Screening of films with (11-20) faces for a target electron affinity

The 16 candidates are films with (11-20) faces, and the aim is an electron affinity of 2.4 eV within 0.1 eV. Calculations use HSE06@PBE in GPAW, one candidate per run. Relaxation of the structures was done earlier, with PBE, a different method.

Earlier calculations give the following values of band gap for the candidates.

```json
[
  {"candidate": "Al2InAs3(11-20)", "crystal structure": "P3m1", "film": "8.3 Å", "band gap (eV)": 1.830},
  {"candidate": "NaSbSeS(11-20)", "crystal structure": "R3m", "film": "6.1 Å", "band gap (eV)": 1.310},
  {"candidate": "SrMg2Bi2(11-20)", "crystal structure": "P-3m1", "film": "9.7 Å", "band gap (eV)": 1.173},
  {"candidate": "Al2InSb3(11-20)", "crystal structure": "P3m1", "film": "4.5 Å", "band gap (eV)": 1.894},
  {"candidate": "ZnCdTe2(11-20)", "crystal structure": "R3m", "film": "9.0 Å", "band gap (eV)": 2.202},
  {"candidate": "InAlN2(11-20)", "crystal structure": "R3m", "film": "6.7 Å", "band gap (eV)": 1.897},
  {"candidate": "Li2HfF6(11-20)", "crystal structure": "P-31m", "film": "7.5 Å", "band gap (eV)": 6.782},
  {"candidate": "SiGe(11-20)", "crystal structure": "wurtzite", "film": "7.9 Å, H-capped", "band gap (eV)": 2.317},
  {"candidate": "CsKBr2(11-20)", "crystal structure": "R-3m", "film": "5.0 Å", "band gap (eV)": 5.167},
  {"candidate": "Al2SbAs(11-20)", "crystal structure": "R3m", "film": "10.6 Å", "band gap (eV)": 1.109},
  {"candidate": "Sr2SO(11-20)", "crystal structure": "R-3m", "film": "7.9 Å", "band gap (eV)": 3.186},
  {"candidate": "Mg2ZnTe2S(11-20)", "crystal structure": "P3m1", "film": "6.5 Å", "band gap (eV)": 2.837},
  {"candidate": "AlGaInN3(11-20)", "crystal structure": "P3m1", "film": "9.9 Å", "band gap (eV)": 1.969},
  {"candidate": "SrPbTe2(11-20)", "crystal structure": "R-3m", "film": "9.4 Å", "band gap (eV)": 2.140},
  {"candidate": "Ca3Se2S(11-20)", "crystal structure": "P-6m2", "film": "4.1 Å", "band gap (eV)": 3.509},
  {"candidate": "Cs2O(11-20)", "crystal structure": "–", "film": "8 Å, Cs at the surface", "band gap (eV)": 1.863}
]
```

Previous results for films with (11-20) faces indicate that a larger band gap mostly comes with a smaller electron affinity. Candidates were chosen with this in mind. The first candidate is SiGe(11-20), with an electron affinity of 2.8 eV. The value lies above the target. A larger band gap is therefore sought, and Mg2ZnTe2S(11-20), at 2.837 eV, gives 3.3 eV. The result for Mg2ZnTe2S(11-20) moved away from the target, against the rule of thumb. So the band gap is not all that counts. The search continues. To bring the result down, CsKBr2(11-20) is calculated next, with a larger band gap of 5.167 eV. It gives 1.4 eV. A linear estimate from the last two results places the target near a band gap of 3.941 eV. The closest remaining candidate, Ca3Se2S(11-20) at 3.509 eV, gives 2.4 eV. The crystal sought has been found.